We look for the pressure that brings the lattice parameter b of HfTiO4 (P2_1/m) to 3.407 Å within 0.004 Å, calculating with PBE in VASP. We can perform runs at 0, 1.5, 3 and 6 GPa, but at no other settings.

Run 1 is made at 0 GPa. It gives 3.415 Å.

The present result is too high, and pressure usually shortens the lattice parameters. This points to 3 GPa as the next setting. There the value comes out at 3.379 Å.

Between 0 GPa and 3 GPa the value crosses the target. Trying 1.5 GPa, a setting in that interval, gives 3.395 Å.

No available setting meets the target. The neighbouring settings 0 GPa and 1.5 GPa give results on either side of 3.407 Å, yet both fall outside the tolerance. Of the two, 0 GPa comes closest at 3.415 Å, and linear interpolation places the target at about 0.6 GPa.